Here we search 17 crystals of three elements for one whose mean nearest-neighbour distance comes to 1.77 Å within 0.05 Å. Calculations with PBEsol in VASP are run for one candidate at a time. We do not need to calculate the mean atomic mass, because it is already known for all candidates, and the table lists it.

\begin{tabular}{lr}
\hline
candidate & mean atomic mass (u) \\
\hline
NiPtSi3 (P3m1) & 68 \\
SrCuH3 (cubic perovskite) & 31 \\
ZrHfSi2 (Pm) & 81 \\
HfZnAu2 (Heusler) & 159 \\
K2Si4O9 (P-1) & 22 \\
LiCu2H6 (P321) & 16 \\
Ru2SiGe (Heusler) & 76 \\
HfNiSi2 (P4/mmm) & 73 \\
Zn2RhRu (Heusler) & 84 \\
Li3SbS4 (I-42m) & 34 \\
K5LiSe3 (P-62m) & 49 \\
Pb5Te3Se2 (C2/m) & 158 \\
K5CuSe3 (P-62m) & 55 \\
Pb3Te2Se (C2/m) & 159 \\
Ti2NiW (P4/mmm) & 85 \\
YTiSn (P4/nmm) & 85 \\
LiNbF6 (R-3) & 27 \\
\hline
\end{tabular}

A useful guide here comes from earlier results for crystals of three elements. In these, a higher mean atomic mass is mostly found together with a larger mean nearest-neighbour distance, and we chose candidates accordingly.

The calculation for HfNiSi2, the first candidate, gives 2.68 Å.

That lies above the target, so we move to K2Si4O9, which has a lower mean atomic mass of 22 u. The calculation gives 1.75 Å.

That matches the target of 1.77 Å, and so this crystal is the one sought. The search took two runs in total.